Which pressure gives NaCl (rock salt) the wanted bulk modulus

This search looks for the pressure at which the bulk modulus of NaCl (rock salt) comes to 52 GPa, within 1 GPa, using PET-OMAD-S in UPET. For this question, the workflow performs runs at 0, 2, 4 and 6 GPa and at no intermediate setting.

The search begins at 0 GPa, with a result of 25 GPa. The opening run at the extreme setting falls short of the target. This leaves settings on one side only, and 2 GPa comes next, with a result of 35 GPa. A straight line through the two latest results meets the target near 5.4 GPa, so the next run uses 6 GPa and returns 52 GPa. This lies within the tolerance of the target, so the search ends here.